# Finding the strain along [100] under uniaxial stress at which NiPS3 (C2/m) reaches the wanted volume per atom

The task is to find the strain along [100] under uniaxial stress giving NiPS3 (C2/m) a volume per atom of 17.586 Å³, to within 0.010 Å³. Runs are done with PBE+D3(BJ) in VASP 6.6.1. At present, runs can be done only at -1, -0.5, 0, +0.5 and +1 %.

Starting at +0.5 % gives 17.694 Å³. So far the result is too high, and stretching a crystal usually gives it more volume. The search therefore moves to -0.5 %, giving 17.585 Å³. That lies within tolerance of the target of 17.586 Å³. The search ends after two runs.